I want to find, among 9 films that contain titanium, one with an ionisation energy of 6.49 eV, within 0.07 eV. I compute the candidates one after another with PBE in VASP 6.6.1. All structures used here had first been relaxed with PBEsol.

From earlier calculations I already have the band gap for every candidate:

| candidate | crystal structure | film | band gap (eV) |
|---|---|---|---|
| TiO2(110) | I4_1/amd | 6.7 Å | 2.17 |
| TiSiGeC(11-20) | P3m1 | 5.4 Å | 0.52 |
| TiSiO4(001) | P2_1 | 4.8 Å | 0.92 |
| ZrTiO4(001) | I4_1/a | 7.8 Å | 3.06 |
| TiSnSe4(110) | Imma | 10.4 Å | 0.49 |
| Ti2InN3(10-10) | P-3m1 | 5.3 Å | 0.88 |
| HfTiO4(110) | C2/m | 10.9 Å | 3.27 |
| Cs2TiCl6(111) | Fm-3m | 11.8 Å | 2.35 |
| Hf2Ti2SeO7(100) | – | 12 Å, Se at the surface | 1.31 |

Guide for the search: among films that contain titanium, earlier results show that a larger band gap mostly comes with a higher ionisation energy. Run 1: Ti2InN3(10-10), with an ionisation energy of 5.43 eV. Since the result falls short of the target, I choose TiO2(110), with a larger band gap of 2.17 eV. It yields 6.50 eV. This crystal is the one I was looking for, so the search ends here.